### Which of the crystals of space group Imm2 that contain arsenic has the wanted mean nearest-neighbour distance

The target is a mean nearest-neighbour distance of 2.6616 Å, within 0.0400 Å. There are 12 crystals of space group Imm2 that contain arsenic to choose from. Candidates are calculated one by one, using LDA in SIESTA.

For each candidate, the mean atomic mass is known in advance. It is shown below.

| candidate | mean atomic mass (u) |
|---|---|
| AlGaInAs3 | 72.72 |
| AlB7As8 | 43.88 |
| Al4AsPN2 | 30.23 |
| GaIn2Sb2As | 102.97 |
| Ga3Sb2As | 87.94 |
| Ga2B3AsN4 | 30.28 |
| In3AsP2 | 80.22 |
| B4AsPN2 | 22.14 |
| Ga2InAs2P | 72.51 |
| In3SbAs2 | 102.68 |
| Ga2BAs2P | 55.18 |
| Al3AsP2 | 36.30 |

Earlier results for crystals of space group Imm2 that contain arsenic show a trend. Those with a higher mean atomic mass mostly have a larger mean nearest-neighbour distance. This guides the choice. First comes Ga2BAs2P. Its result is 2.1701 Å. The value is too low. The next crystal, In3SbAs2, has a higher mean atomic mass: 102.68 u. It gives 2.6516 Å. The search ends here. This crystal is the one sought.